The question for this part of the work was at what biaxial strain in the (0001) plane the minimum direct gap of ZnCdSe2 (R3m) comes to 1.573 eV, within 0.003 eV. We answered it with HSE06@PBE calculations in GPAW. We took the crystal structures as relaxed earlier with PBEsol. Our runs are restricted to 0, +1.5, +3 and +4.5 %, which means any answer must come from among these points.

We began at +4.5 % and obtained 1.334 eV. Since the first result was too low and had come from a setting at the edge of the range, every remaining candidate lay on a single side of it. The search moved to +3 %, and this run gave 1.480 eV. A straight line through the last two runs reaches the target at about +2.0 %. The nearest available setting is +1.5 %, and the run there gave 1.574 eV. This lies within the tolerance, so the search ended here after three runs.